# Pressure required for a chosen elastic constant C44 in BaAlGeH (P3m1)

We looked for the pressure that brings the elastic constant C44 of BaAlGeH (P3m1) to 55.4 GPa (tolerance 1.0 GPa), calculating with PBEsol in Quantum ESPRESSO. Only 0, 2, 4 and 8 GPa can be used as settings for the runs.

The run at 0 GPa comes out at 43.5 GPa. Starting from an extreme setting gave a value below the target. That leaves only the settings on one side, and 2 GPa comes next, at 49.7 GPa. A straight line through the last two runs reaches the target at about 3.8 GPa. The nearest available setting is 4 GPa, which gives 55.8 GPa. This is close enough to 55.4 GPa, and the search ends after three runs.

Every run mentioned above appears in the table that follows, listed in order of calculation.

| pressure (GPa) | C44 (GPa) |
|---|---|
| 0 | 43.5 |
| 2 | 49.7 |
| 4 | 55.8 |